Using PBEsol in VASP 6.6.1, I looked for the biaxial strain in the (001) plane at which the in-plane stress of Al2Ag2SeS3 (C2) equals -2.420 GPa to within 0.200 GPa. The settings available to me were limited to -3, -1.5, +1.5 and +3 %.

I started at +1.5 % and got 1.209 GPa. So far the value was too high. It is well established that more stretching needs more tensile stress, so the next setting to try was -1.5 %, and it gave -1.208 GPa.

Fitting a straight line to the last two runs points to about -3.0 %. The nearest setting, -3 %, gives -2.393 GPa. Since this is within the tolerance, there was no need for another run.

The following table collects each of the runs mentioned so far, from first to last.

```
strain (%)  in-plane stress (GPa)
1.5                         1.209
-1.5                       -1.208
-3                         -2.393
```